# Finding the strain along [010] under uniaxial stress that gives HfTi7Si8 (Pmmm) a target volume per atom

We want the volume per atom of HfTi7Si8 (Pmmm) to come to 14.907 Å³, give or take 0.004 Å³, and we look for the strain along [010] under uniaxial stress that does this. Each run is a PET-MAD-S 1.6 calculation in UPET. Only -1.6, -0.8, 0, +0.8 and +1.6 % can be chosen as settings for a run.

The starting run at 0 % comes out at 14.863 Å³. At this point the value is too low. Recall that stretching a crystal usually gives it more volume. Following this, we move to +1.6 %, which gives 14.905 Å³. That is within the tolerance, and the search ends here.